Which of the crystals of two elements meets a target density

The aim is to find, among 14 crystals of two elements, one with a density of 5.6 g/cm³, give or take 0.3 g/cm³. Candidates are calculated one by one with PET-OMAD-S in UPET 0.3.1. Already known for all candidates is the mean atomic mass, listed below.

| candidate | structure | mean atomic mass (u) |
|---|---|---|
| Fe2Si5 | P4/mmm | 36 |
| ScCu | CsCl type | 54 |
| InSi | wurtzite | 71 |
| Zr5Nb | Pmm2 | 92 |
| Ge2C | P3m1 | 52 |
| CrN | NiAs type | 33 |
| InAs | NiAs type | 95 |
| VAl | WC type | 39 |
| Hg2Ge | antifluorite | 158 |
| Ta3Mo | P4/mmm | 160 |
| PdGe | P2_13 | 90 |
| PtSb2 | Pa-3 | 146 |
| In6Te7 | P2_1/m | 122 |
| Pt2Si3 | P6_3/mmc | 95 |

Previous results for crystals of two elements point to a simple pattern. Where the mean atomic mass is higher, the density is mostly higher as well, and the search follows that.

The search opens with Fe2Si5, and the result is 4.6 g/cm³. Since the value falls short, we turn to Ge2C, with a higher mean atomic mass of 52 u. The result is 5.8 g/cm³. That is a match, which ends the search after two runs.